At which strain along [110] under uniaxial stress does the Drude plasma energy of TiAl3 (I4/mmm) reach 4.189 eV, within 0.008 eV? PBEsol calculations in the unnamed plane-wave code are used to find out. No settings other than -2, -1, 0, +1 and +2 % can be run.

A first calculation at +2 % returns 4.168 eV. Too low a value from the first run, made at the outermost setting, leaves one side to search. Running 0 % next yields 4.230 eV. A straight line through the two latest results crosses the target at roughly +1.3 %. With +1 % as the nearest available setting, the run gives 4.208 eV. Between the neighbouring settings +1 % and +2 %, the result crosses 4.189 eV, but neither setting lands within the tolerance. The nearest result is 4.208 eV, at +1 %. Interpolating linearly between the two gives about +1.5 % for the target.